**A target formation energy among crystals that contain hafnium**

Which of 15 crystals that contain hafnium has a formation energy of -0.601 eV/atom, within 0.100 eV/atom? We calculated the formation energy one candidate at a time with r2SCAN in VASP.

The table below lists the mean nearest-neighbour distance of each candidate, as known from earlier calculations.

```
candidate	structure	mean nearest-neighbour distance (Å)
Sr3HfTi2O9	Cmmm	2.1129
HfGe2	Cmcm	2.6659
HfTi3	P6_3/mmc	2.9180
Zr3HfNbC3N2	Imm2	2.2646
Mg2HfGeO6	R3	1.9456
Hf3Nb5C2N6	Amm2	2.1989
Hf3InN4	Pm-3m	2.2844
HfPtSn2Se8	C2/m	2.5955
KLaHfTiO6	F-43m	2.1363
HfSi2PbO8	Imm2	1.8094
HfPt7Si8	Pm	2.4369
HfZnBi	Pmmn	2.9383
HfTi2W3N6	P3m1	2.1737
Hf2Ti3C2N3	Imm2	2.1678
ZrHfSnPb3O9	Pm	2.1037
```

Among crystals that contain hafnium, a larger mean nearest-neighbour distance has mostly gone with a higher formation energy in earlier results, and this guides which candidate to try. The first candidate is KLaHfTiO6, whose formation energy comes out as -3.450 eV/atom. The result is under the target, so the next choice was HfZnBi, with its larger mean nearest-neighbour distance of 2.9383 Å. It gives 0.018 eV/atom. A straight line through the last two results puts the target at a mean nearest-neighbour distance of about 2.7952 Å. Of the remaining candidates, HfTi3 (2.9180 Å) comes nearest, and it gives 0.016 eV/atom. The result exceeds the target, so the next choice was HfGe2, with its smaller mean nearest-neighbour distance of 2.6659 Å. It gives -0.485 eV/atom. The last two results, taken on a straight line, call for a mean nearest-neighbour distance near 2.6075 Å, and the best match remaining, HfPtSn2Se8 with 2.5955 Å, gives -0.668 eV/atom. That is close enough to the target, -0.601 eV/atom, and the search ends with this crystal after five runs.